This section seeks the biaxial strain in the (0001) plane for which Os (hcp) attains a volume per atom of 14.11 Å³, allowing a deviation of 0.03 Å³. The volume per atom is calculated with r2SCAN using the unnamed code. Runs were possible at 0, +0.75, +1.5 and +2.25 % only, and the discussion below is confined to these settings.

As a starting point, the calculation at 0 % gives 14.01 Å³. At +1.5 %, the calculation gives 14.32 Å³. This setting was selected because the preceding value was too low and because stretching a crystal usually gives it more volume.

Linear estimation from the two latest runs suggests a setting of about +0.48 %. The nearest available choice, +0.75 %, is calculated next and yields 14.17 Å³. Although the target of 14.11 Å³ falls between the results obtained for 0 % and +0.75 %, which are neighbouring settings, neither result lies within the tolerance. Of the two, +0.75 % comes closest, giving 14.17 Å³. A straight line drawn between the two results would meet the target at roughly +0.47 %.